# Finding the share of Na replaced by K that gives NaH (rock salt) the longitudinal speed of sound we want

Our goal here is a longitudinal speed of sound of 6.0 km/s for NaH (rock salt), within 0.1 km/s. We vary the share of Na replaced by K and calculate each setting with PBEsol in VASP. The runs are limited to 0, 25, 50, 75 and 100 %, and nothing in between.

At 25 %, our first calculation gives 5.5 km/s. That is too low, and one run doesn't tell us which way to go, so we try 50 % next, which gives 5.0 km/s. That moves the value the wrong way, so we try 0 % on the opposite side and get 6.0 km/s. We now hit 6.0 km/s within the tolerance, which finishes the search after three runs.